## Locating the strain along [100] under uniaxial stress at which MnS2 (Pnnm) reaches a target transverse strain

MnS2 (Pnnm): the strain along [100] under uniaxial stress is sought at which the transverse strain equals 0.454 % within 0.040 %. Runs use AM05 in VASP 6.6.1. Runs are available only at -1.5, -0.75, +0.75 and +1.5 %.

First run, at +0.75 %: -0.171 %.

A crystal that is stretched in one direction usually shrinks across it. With the value too low, the next run uses -1.5 % and gives 0.438 %.

The result lies within tolerance. Total: two runs.